### Which biaxial strain in the (11-20) plane gives CrTe (NiAs type) the wanted Fermi velocity

Search over the biaxial strain in the (11-20) plane for CrTe (NiAs type), target Fermi velocity 3.75 ×10⁵ m/s, tolerance 0.01 ×10⁵ m/s. Method LDA, program CP2K. Settings that can be run are limited to -2.4, -1.2, 0, +1.2 and +2.4 %.

Starting at 0 %, the result is 3.71 ×10⁵ m/s.
With the value too low and only one run so far, the next run is at +2.4 %. It gives 3.81 ×10⁵ m/s.
Straight-line estimate: +1.0 %. Next run at the nearest available setting, +1.2 %. Result 3.78 ×10⁵ m/s.
Between 0 % and +1.2 % there is no further setting, and the target 3.75 ×10⁵ m/s lies between their results without either being within tolerance. Nearest result: 3.78 ×10⁵ m/s, from +1.2 %. Estimated crossing by straight line: about +0.7 %.